**Tuning the mean nearest-neighbour distance of WMo2S6 (single layer) by biaxial strain in its plane**

Here we look for the biaxial strain in its plane at which the mean nearest-neighbour distance of WMo2S6 (single layer) equals 2.454 Å, within 0.001 Å, based on GFN1-xTB calculations in tblite. Runs are available only at the following settings: 0, +1.2, +2.4 and +3.6 %.

The first run, at 0 %, gives 2.428 Å. The value so far is too low. Since stretching a crystal usually moves its atoms apart, the next setting to try is +2.4 %, and it gives 2.445 Å. From a straight line through the two latest results, the target should be reached at roughly +3.7 %. At +3.6 %, the nearest setting available, the result is 2.454 Å. The result lies within the tolerance, and the search is finished.

The following table gathers every run described so far, listed in the order they were done.

| strain (%) | mean nearest-neighbour distance (Å) |
|---|---|
| 0 | 2.428 |
| 2.4 | 2.445 |
| 3.6 | 2.454 |